This entry follows a search through 14 crystals of space group R3m for an entropy at 298 K of 25 J/(K·mol of atoms), within 1 J/(K·mol of atoms). Each candidate is calculated in turn with PET-OMAD-S, using UPET. The candidates and their known values of mean atomic mass are listed below.

| candidate | mean atomic mass (u) |
|---|---|
| GaBAs2 | 58 |
| InAlSb2 | 96 |
| In4AsP3 | 78 |
| ZnCdSe2 | 84 |
| GaAlP2 | 40 |
| SnTe | 123 |
| ZnCdTe2 | 108 |
| MgTe | 76 |
| GaInAsP | 73 |
| GaBP2 | 36 |
| MgZnSeS | 50 |
| InBP2 | 47 |
| MgCdSe2 | 74 |
| AlBP2 | 25 |

Among crystals of space group R3m, a higher mean atomic mass has mostly gone with a higher entropy at 298 K in earlier results, and the search uses that as a guide.

First up is GaBP2. Its entropy at 298 K comes out at 19 J/(K·mol of atoms).

Since that is too low, we pick MgZnSeS, whose mean atomic mass is higher at 50 u. Its result is 32 J/(K·mol of atoms).

From the last two results, a straight line suggests a mean atomic mass of roughly 42 u. We try GaAlP2 (40 u), the nearest remaining, and get 25 J/(K·mol of atoms).

That matches the target of 25 J/(K·mol of atoms), so the search ends here.